Which of these 17 crystals of space group P6/mmm has a density of 4.6 g/cm³, within 0.7 g/cm³? To answer that, the candidates were calculated one at a time with RPBE in the unnamed code. The mean atomic mass of every candidate was known beforehand. Here it is:

| candidate | mean atomic mass (u) |
|---|---|
| Zn | 65.38 |
| Ru | 101.07 |
| Fe | 55.84 |
| Ga | 69.72 |
| Ni | 58.69 |
| Te | 127.60 |
| Ag | 107.87 |
| W | 183.84 |
| Ta | 180.95 |
| Be | 9.01 |
| B | 10.81 |
| Co | 58.93 |
| Pt | 195.08 |
| In | 114.82 |
| Y | 88.91 |
| ZrB2 | 37.61 |
| K | 39.10 |

Among crystals of space group P6/mmm, a higher mean atomic mass has mostly gone with a higher density in earlier results. I used that to guide the choice.

1. For the first run I took In, and the result is 6.5 g/cm³.
2. Too high, so the next choice is a crystal whose mean atomic mass is lower. That is Y, at 88.91 u, and it comes out at 4.4 g/cm³.

This crystal is the answer, since its result is within the tolerance of the target.